**Searching films with (110) faces for a wanted ionisation energy**

We search 8 films with (110) faces for one whose ionisation energy equals 5.160 eV within 0.090 eV. Each candidate in turn gets a calculation with LDA in CP2K 2026.2. Before these calculations, the crystal structures were relaxed with HSE06. Earlier calculations give the band gap of each candidate, as the following table lists.

| candidate | crystal structure | film | band gap (eV) |
|---|---|---|---|
| HC2N3(110) | Cmc2_1 | 7.7 Å | 3.11 |
| HgZnTe2(110) | I-42d | 11.1 Å | 0.99 |
| GeSn4Te5(110) | I4 | 13.9 Å | 0.88 |
| GaAlSb2(110) | I-42d | 8.7 Å | 0.70 |
| MgHgTe2(110) | I-42d | 13.7 Å | 1.22 |
| Bi2SeO6(110) | Ccce | 10.7 Å | 2.61 |
| La2SeNF(110) | C2/m | 15.1 Å | 1.99 |
| SnO2(110) | Pbcn | 3.7 Å | 1.54 |

Earlier results for films with (110) faces guide the search. In these crystals, the ionisation energy is mostly higher when the band gap is larger. For MgHgTe2(110), the first candidate, the calculated ionisation energy is 5.513 eV. A smaller band gap should bring the value down, so we try HgZnTe2(110) (0.99 eV) and find 5.167 eV. The crystal thus fulfils the condition, and the search ends after two runs.